The task here is to find the pressure at which the minimum optical phonon frequency of AlCu2Au (Heusler) comes to 172.5 cm⁻¹, within 0.9 cm⁻¹. We answer it by calculation with PBEsol in the unnamed plane-wave code. Only a discrete set of settings can be examined here, namely 0, 2.5, 5 and 7.5 GPa.

The search starts at 0 GPa, where the calculation gives 153.7 cm⁻¹.

Because the opening run used a setting at the end of the range and fell short, every remaining candidate lies on a single side of it. We take 5 GPa next and obtain 166.5 cm⁻¹.

A straight line through the last two runs reaches the target at about 7.3 GPa. The nearest setting available is 7.5 GPa, which gives 172.3 cm⁻¹.

With this result inside the tolerance, the search is complete. It took three runs.

Taken together, the runs just described form the sequence shown in the table below.

```
pressure (GPa)	min. optical phonon at Γ (cm⁻¹)
0	153.7
5	166.5
7.5	172.3
```